### Searching films that contain aluminium for a chosen electron affinity

In this example, the question is which of 17 films that contain aluminium has an electron affinity of 3.85 eV, within 0.09 eV. We calculate the electron affinity for one candidate at a time, using r2SCAN in GPAW.

Earlier calculations give the band gap of each candidate, listed in the table below.

```
candidate	crystal structure	film	band gap (eV)
Al3Sb2As(010)	Imm2	12.7 Å	0.99
AlGaSbAs(11-20)	R3m	8.3 Å	1.15
AlGa2Sb2As(11-20)	P3m1	4.2 Å	1.69
Al2InSbAs2(100)	Imm2	6.3 Å	0.38
Al2InBP4(11-20)	P3m1	7.5 Å	1.60
Al2O3(100)	C2/m	22.9 Å	5.26
Al2In2BP5(010)	Cm	7.7 Å	1.49
AlN(110)	zinc blende	20.1 Å	3.35
AlGa2Sb3(100)	I-4m2	4.4 Å	1.28
Al3As2P(110)	–	12 Å, P at the surface	1.38
AlInP2(100)	P-4m2	6.0 Å	0.74
KAlMo2O8(10-10)	P-3m1	9.7 Å	0.65
Al2PN(11-20)	R3m	8.7 Å	1.14
AlGaS3(010)	Cc	12.8 Å	2.49
AlIn2Sb3(100)	I-4m2	4.5 Å	1.35
AlGa2As3(100)	Imm2	4.0 Å	2.07
Al2AsN(010)	Cm	7.1 Å	0.92
```

For films that contain aluminium, earlier results show a common pattern: when the band gap is larger, the electron affinity is mostly smaller. Let's use that to pick candidates. First on the list is Al3As2P(110), which gives an electron affinity of 4.26 eV. The value lies above the target. A crystal with a larger band gap is therefore next: AlGa2As3(100), whose band gap is 2.07 eV. It gives 3.59 eV. Using a straight line through the two latest results, the estimate is a band gap of about 1.80 eV. Of the candidates left, AlGa2Sb2As(11-20) (1.69 eV) is closest, and its result is 3.65 eV. Because the result is too low, we choose Al2In2BP5(010), whose band gap of 1.49 eV is smaller. Its result is 4.15 eV. Because the result is too high, we choose Al2InBP4(11-20), whose band gap of 1.60 eV is larger. Its result is 3.86 eV. This is the crystal we were looking for, so the search is finished.